Calculations with HSE03 in VASP 6.6.1 are used to find at which biaxial strain in its plane the band gap of HgPbSe2 (single layer) comes to 0.75 eV, within 0.03 eV. The structures used here had been relaxed beforehand with r2SCAN. Runs could be performed at -1.5, -0.75, 0, +0.75 and +1.5 % and at no other settings.

A first calculation at -0.75 % gives 0.95 eV. Since the value is too high and a single run gives no direction, a second one follows at -1.5 %, yielding 0.99 eV. On the opposite side, at 0 %, the value becomes 0.90 eV, the previous step having gone the wrong way.

Although the last step moved in the right direction, it fell short, and a run further on at +1.5 % gives 0.65 eV. On a straight line through the two latest results, the target falls at about +0.90 %, and the run at +0.75 %, the nearest available setting, gives 0.82 eV. The search therefore ends without a match. Its closest result is 0.82 eV, obtained with +0.75 %. The target of 0.75 eV lies between the results for +0.75 % and +1.5 %, and a straight line through them would reach it at roughly +1.06 %.

All of the runs just described appear in the table below, arranged in the order they were performed.

| strain (%) | band gap (eV) |
|---|---|
| -0.75 | 0.95 |
| -1.5 | 0.99 |
| 0 | 0.90 |
| 1.5 | 0.65 |
| 0.75 | 0.82 |